**A crystal with the wanted effective hole mass among crystals of space group P3m1**

We look for a crystal among 9 crystals of space group P3m1 with an effective hole mass of 0.312 mₑ, to within 0.020 mₑ. Each run covers one candidate, with PBE+D3(BJ) in CP2K. All calculations use structures relaxed with PBE. Known band gap of the candidates, from earlier calculations:

```
candidate     band gap (eV)
Sr3SiSe                0.50
Mg2ZnCd3Se5S           0.86
SiC                    1.94
Mg2Cd4Se5S             0.93
Zn6SeS5                1.46
Cd6SeS5                0.70
Mg2Zn3CdSe5S           1.04
LaLuO3                 3.73
Mg6SeS5                2.66
```

For crystals of space group P3m1, earlier results link a larger band gap mostly to a larger effective hole mass. The next candidate is chosen accordingly.

The first calculation, for Zn6SeS5, gives 0.411 mₑ. The result is above the target, so the next candidate has a smaller band gap. Mg2Zn3CdSe5S, at 1.04 eV, gives 0.433 mₑ. The result for Mg2Zn3CdSe5S runs against the rule of thumb, showing that band gap is not the only factor. We continue. Since the value is too high, we pick Mg2Cd4Se5S, whose band gap is smaller at 0.93 eV. The result is 0.326 mₑ. This is the crystal that was looked for, and the search ends.